Calculations with r2SCAN in the unnamed plane-wave code tell us at which biaxial strain in the (10-10) plane the minimum direct gap of Ga2O3 (R-3c) equals 3.991 eV within 0.004 eV. Only the settings -3.6, -2.4, -1.2 and 0 % are available for a run, and the search stays within them.

A first run at 0 % returns 3.807 eV. The search starts at the end of the available range, but the value there is too low. As a result, every remaining candidate lies on one side, and −1.2 % comes next. It yields 3.936 eV. The direction is right, the step too small. At −2.4 %, further along, we obtain 3.989 eV. This lies within the tolerance, so the search stops after three runs.